The question is at which biaxial strain in the (0001) plane the volume per atom of NiPd (P-3m1) reaches 12.352 Å³, within 0.020 Å³. Calculations with PBEsol in Quantum ESPRESSO 7.5 answer it. Calculations are available only at -3, -2, -1 and 0 %, so the answer must be chosen from these settings.

The search begins at 0 % with a value of 12.768 Å³.

It is known that stretching a crystal usually gives it more volume. The present value is too high, so the search moves to -2 % and obtains 12.507 Å³.

From a linear estimate based on the last two runs, the target should lie near -3.2 %. The run at -3 %, the nearest available setting, gives 12.363 Å³.

With this result inside the tolerance, the search stops.